The aim is to find the biaxial strain in the (001) plane at which the strain normal to the plane of BaTiO3 (P4mm) reaches 0.782 %, within 0.100 %. Calculations with PET-OMAD-S in UPET are used to answer this. Calculations are available only at the settings -1, -0.5, +0.5 and +1 %.

Starting at +1 %, the calculation produces −1.257 %.

At this stage the value was too low. It is known that a crystal that is stretched in a plane usually gets thinner across it. The search therefore turned to +0.5 %, and the result was −0.646 %.

A straight line fitted to the previous two runs crosses the target at about −0.67 %. The next calculation uses the closest available setting, −0.5 %, and yields 0.756 %.

The result falls within the tolerance, which ends the search after three runs.